For GaIn3Te4 (P3m1), the biaxial strain in the (0001) plane is sought at which the minimum direct gap equals 1.166 eV within 0.040 eV. The search uses HSE06@PBE as implemented in GPAW. Each structure had already been relaxed with r2SCAN+D3(BJ), and these calculations were performed on the resulting geometries. Calculations can be run only at the following settings: -3, -2, -1 and 0 %.

The search begins at 0 %, where the value is 0.713 eV.

The first run was made at one end of the range of settings, and its value came out too low. Only settings on one side of it therefore remain, so -2 % was run next, giving 1.189 eV.

That lies within tolerance of the target of 1.166 eV, and the search stops after two runs.

Interpolation between the results puts the setting for exactly 1.166 eV at approximately -1.90 %.